Aim: find which of 12 crystals of space group P3m1 has an elastic constant C12 of 24.9 GPa, within 4.0 GPa. The elastic constant C12 is calculated with PET-OMat-S in UPET, one candidate at a time. The candidates and their mean nearest-neighbour distance, as known from earlier calculations, are as follows.

| candidate | mean nearest-neighbour distance (Å) |
|---|---|
| NbGe2B | 2.304 |
| TiWSiC3 | 1.963 |
| Ti2CoCuSn2 | 2.589 |
| Co9Cu5 | 2.463 |
| GaIn2N3 | 2.071 |
| Al4In4AsN7 | 2.011 |
| ZrHfTaN3 | 2.236 |
| AlIn2SbAs4 | 2.633 |
| In2Ni2Bi | 2.682 |
| Mg4TeSeS2 | 2.528 |
| Hg6Te3Se2S | 2.740 |
| Al3Ga3SbN5 | 2.000 |

Guide for the search: in earlier results for crystals of space group P3m1, the elastic constant C12 is mostly lower where the mean nearest-neighbour distance is larger. First candidate: In2Ni2Bi. Its elastic constant C12 comes out at 62.9 GPa. The result is too high. Next is a crystal with a larger mean nearest-neighbour distance: Hg6Te3Se2S, with 2.740 Å. It gives 26.2 GPa. This crystal is the one sought. The search ends.